### Pressure as a means of setting the band gap of GeF4 (I-43m)

We determine the pressure at which the band gap of GeF4 (I-43m) reaches 4.91 eV to within 0.04 eV, using PBE calculations in the unnamed plane-wave code. The search is restricted to the discrete settings 0, 0.3, 0.7, 1.5, 3, 7.5 and 10 GPa.

At 0 GPa, the first run returns 5.70 eV. With the extreme setting yielding an excessive value in the first run, the remaining candidates all lie on a single side. The subsequent calculation at 1.5 GPa returns 5.35 eV.

A straight line through the last two runs reaches the target at approximately 3.39 GPa. The nearest available setting, 3 GPa, gives 5.19 eV. A linear estimate from the two latest runs gives approximately 5.63 GPa. Running at the nearest available setting, 7.5 GPa, yields 4.92 eV. At 7.5 GPa, the value of 4.92 eV lies within tolerance, concluding the search after four runs.

The runs are tabulated below in the order in which they were made.

| pressure (GPa) | band gap (eV) |
|---|---|
| 0 | 5.70 |
| 1.5 | 5.35 |
| 3 | 5.19 |
| 7.5 | 4.92 |